## Search for a target elastic constant C13 among crystals of space group I4/mmm

To find which of 10 crystals of space group I4/mmm had an elastic constant C13 of 103 GPa (tolerance 4 GPa), I calculated the elastic constant C13 candidate by candidate using the unnamed plane-wave code with LDA.

The table below lists the mean nearest-neighbour distance of each candidate, taken from earlier calculations.

| candidate | mean nearest-neighbour distance (Å) |
|---|---|
| WSi2 | 2.58 |
| Mg | 3.04 |
| KNaGa3 | 2.76 |
| Mg8SiGe2Sn | 2.74 |
| Zn8SiGe2Sn | 2.50 |
| Sb2SeO2 | 2.41 |
| WGe2 | 2.65 |
| Hf4CN2 | 2.21 |
| Hg3TeS2 | 2.65 |
| AlFe7 | 2.37 |

For crystals of space group I4/mmm, a larger mean nearest-neighbour distance had mostly gone with a lower elastic constant C13 in earlier results. I chose candidates with that in mind.

The search began with KNaGa3, for which I got 10 GPa. Too low, so I moved to a smaller mean nearest-neighbour distance and tried AlFe7, whose mean nearest-neighbour distance is 2.37 Å. The result was 194 GPa. A straight line through the last two results put the target at a mean nearest-neighbour distance of about 2.56 Å. Of the crystals left, WSi2 came nearest (2.58 Å), and it gave 103 GPa. That matched the target of 103 GPa within the tolerance, which made this crystal the answer.